The aim is to find the biaxial strain in the (110) plane at which Pd (fcc) has a volume per atom of 15.246 Å³ to within 0.020 Å³. Each run is a PBE calculation in Quantum ESPRESSO. Only -3, -2, -1 and 0 % can be used as settings for the runs.

We start at 0 % and obtain 15.383 Å³. Because stretching a crystal usually gives it more volume, a value that is too high points to −2 % as the next setting. That run gives 15.157 Å³. The last two runs, joined by a straight line, point to about −1.2 %. At −1 %, the nearest setting available, the result is 15.258 Å³. The value of 15.258 Å³ at −1 % is within tolerance, so the search stops after three runs.